The target is a lattice parameter a of 3.0850 Å for ZrSi3Ge2C2 (R3m), within 0.0070 Å, and the variable to adjust is the pressure. Each run was a calculation with PET-OMat-S in UPET 0.3.1. Because the available runs cover just 0, 4, 8, 12 and 16 GPa, the question can only be answered to the resolution of these settings.

Starting at 0 GPa gives a value of 3.1660 Å. It is known that pressure usually shortens the lattice parameters. As the result up to this point was too high, this pointed towards 4 GPa, which gave 3.1245 Å.

A linear estimate from the last two runs puts the target at roughly 7.8 GPa, so the next run was at 8 GPa, the closest setting available. It gives 3.0879 Å. This is close enough to 3.0850 Å to meet the tolerance, and so the search ended.